Using PBE in VASP 6.6.1, we look for the biaxial strain in the (0001) plane at which Sr2Hf7O16 (R-3) has a density of 8.86 g/cm³, give or take 0.02 g/cm³. We can only run the calculation at -2.25, -1.5, -0.75 and 0 %.

At 0 %, the first run gives 8.81 g/cm³.
With the value too low at this point, the physics helps: stretching a crystal usually lowers its density. Following that, the next setting is -0.75 %, which gave 8.89 g/cm³.
The search ends without a match. Results for -0.75 % and 0 %, two neighbouring settings, fall on either side of 8.86 g/cm³, and neither is close enough. The nearest is -0.75 %, which gave 8.89 g/cm³. Interpolating linearly between them gives about -0.47 % for the target.